The question is which of 13 crystals of the Cu3Au type has a Fermi velocity of 3.2 ×10⁵ m/s, within 0.4 ×10⁵ m/s. The Fermi velocity is calculated with AM05 in SIESTA, one candidate after the other.

Earlier calculations provide the volume per atom for all candidates, as listed here.

| candidate | volume per atom (Å³) |
|---|---|
| NbCo3 | 11.55 |
| AuPt3 | 15.47 |
| Co3Au | 12.04 |
| Fe3Au | 12.77 |
| LaSn3 | 27.01 |
| Ni3Ge | 10.97 |
| YSn3 | 25.18 |
| ZnAl3 | 15.37 |
| Ag3Pt | 16.21 |
| MgAg3 | 17.27 |
| Ag3Au | 16.94 |
| VZn3 | 13.12 |
| Cu3Pt | 12.24 |

Among crystals of the Cu3Au type, a larger volume per atom mostly goes with a higher Fermi velocity. Earlier results show this, and the search uses it.

1. Candidate 1 is Ag3Pt, with a result of 8.4 ×10⁵ m/s.
2. The result is above the target. Next is Ni3Ge, whose volume per atom is smaller, at 10.97 Å³. It gives 1.6 ×10⁵ m/s.
3. A linear estimate from the last two results gives a volume per atom of about 12.20 Å³. The closest remaining candidate is Cu3Pt, at 12.24 Å³. The result is 5.9 ×10⁵ m/s.
4. By a straight line through the last two points, the target lies at a volume per atom near 11.44 Å³. We pick NbCo3, with 11.55 Å³. It gives 2.5 ×10⁵ m/s.
5. Too low. We pick a candidate with a larger volume per atom, Co3Au (12.04 Å³). The result is 3.3 ×10⁵ m/s.

The search is complete. This is the crystal it was looking for.